### The density of LaCuSO (P4/nmm) as a function of the strain along [110] under uniaxial stress

The target is a density of 6.212 g/cm³ for LaCuSO (P4/nmm), with a tolerance of 0.006 g/cm³. The setting to be varied is the strain along [110] under uniaxial stress. All runs use PET-MAD-S 1.6 in UPET 0.3.1. Calculations are available only at the following settings: -3, -1.5, 0, +1.5 and +3 %.

The search starts at −1.5 %, which gives 6.242 g/cm³.

So far the result is too high. It is known that stretching a crystal usually lowers its density. The search therefore moves to 0 %. The value there is 6.211 g/cm³.

The result is close enough to 6.212 g/cm³. The search is complete after two runs.